Search over biaxial strain in its plane for a given band gap of MoSeS (single layer)

The question is which biaxial strain in its plane brings the band gap of MoSeS (single layer) to 1.69 eV, with a tolerance of 0.03 eV. It is answered with LDA calculations in FLEUR. The crystal structures were relaxed with PBE before these calculations. Only the following settings can be computed: -1, 0, +1 and +2 %.

Starting at 0 %, the result is 1.56 eV. Too low so far. To find out which way to go, a second run is made at +1 %, with the result 1.34 eV. A linear estimate based on the last two runs gives roughly -0.6 %. The next run uses -1 %, nearest to that, and yields 1.67 eV. This meets the target within the tolerance. The search ends after three runs.